For NiCu2Ag (P2_1/m), which share of Cu replaced by Li gives a lattice parameter a of 4.571 Å within 0.001 Å? Calculations with r2SCAN in the unnamed code decide. Runs can be made only at 0, 6.25, 12.5 and 25 %.

At 25 %, the first run gives 4.591 Å. Since the first run already sat at an end of the range and came out too high, every remaining candidate lies on one side of it. Next: 6.25 %. Result: 4.571 Å. This is close enough to the target, and the search ends here after two runs.